Calculations with LDA in VASP 6.6.1 are carried out at several values of the pressure until the minimum direct gap of Si2CO6 (C2) lies within 0.02 eV of 6.56 eV. Results can be obtained at 0, 2, 4, 6 and 8 GPa and at no other setting.

The initial run is made at 0 GPa and gives 6.44 eV. The search began at the end of the range. That first value was too low. So the remaining settings all lie on one side. Next comes 2 GPa, which gives 6.56 eV. That result lies within the tolerance, and the search is complete.